# Si3Ge3Sn2C2 (R3m): steering its density of states near the Fermi level with the biaxial strain in the (0001) plane

For Si3Ge3Sn2C2 (R3m), the goal is a density of states near the Fermi level of 0.142 states/eV per atom, with a tolerance of 0.007 states/eV per atom. The setting to vary is the biaxial strain in the (0001) plane, and each run is a PBE calculation in CP2K 2026.2. The available runs cover -2.4, -1.2, 0, +1.2 and +2.4 % and nothing in between.

Starting from 0 %, the calculation gives 0.096 states/eV per atom.

That is too low, and a single run does not show which way to go, so a second run follows at +2.4 %. It gives 0.058 states/eV per atom.

A linear estimate from the last two results points to about -2.9 %. We run the nearest available setting, -2.4 %, and get 0.200 states/eV per atom.

Between -2.4 % and 0 % the value should pass the target, so -1.2 % is the next choice. The result is 0.139 states/eV per atom.

With the target reached within the tolerance, no further runs are needed. In total the search took four runs.